The question is which pressure gives AlGaO3 (R-3) a band gap of 4.284 eV, with a tolerance of 0.030 eV. PBE+D3(BJ) calculations in VASP settle it. Before these calculations, all structures had been relaxed with PBE. Runs are restricted to 0, 4, 8 and 12 GPa, and the search is confined to these settings.

The first run, at 0 GPa, gives 3.740 eV.
The first run used the setting at one end of the range, and its result was too low. Only settings on one side remain, so the next run used 8 GPa, which gave 4.121 eV.
By a straight line through the last two runs, the target lies at about 11.4 GPa. Taking the nearest setting, 12 GPa, the result is 4.295 eV.
That result is within the tolerance, and the search stops after three runs.